## Selecting one of the crystals that contain tellurium by its band gap

The search covers 9 crystals that contain tellurium. Target: a band gap of 2.12 eV, within 0.09 eV. Each run is one r2SCAN calculation in GPAW for one candidate. The crystal structures were relaxed beforehand with PBEsol.

The table below gives the mean atomic mass of all candidates. These values are known beforehand.

```
candidate      structure  mean atomic mass (u)
Ca2GaAgTe4         I-42m                  96.0
ZnAg2SnTe4         I-42m                 113.8
ZnTe           NiAs type                  96.5
BeTe         zinc blende                  68.3
Ga4TeSeS2             Pm                  68.7
CaTe            P6_3/mmc                  83.8
Sc2GeTe2Se2         Imm2                  82.2
Cr2SbTe            P-6m2                  88.3
In2Ag2Te3S            C2                 107.5
```

Among crystals that contain tellurium, earlier results link mean atomic mass and band gap: those with a higher mean atomic mass mostly have a smaller band gap. This helps us pick.

First candidate: Cr2SbTe. Result: 0.00 eV.

Since the result is too low, we choose a crystal with a lower mean atomic mass. This is BeTe, at 68.3 u. Its result is 2.32 eV.

A straight line through the last two results reaches the target at a mean atomic mass near 70.0 u. The closest candidate still left is Ga4TeSeS2 (68.7 u), which gives 1.61 eV.

The search ends here without a match. The results so far and the search rule place the wanted mean atomic mass between 68.3 u and 68.7 u. No untried candidate falls in that range. The closest result is that of BeTe, at 2.32 eV.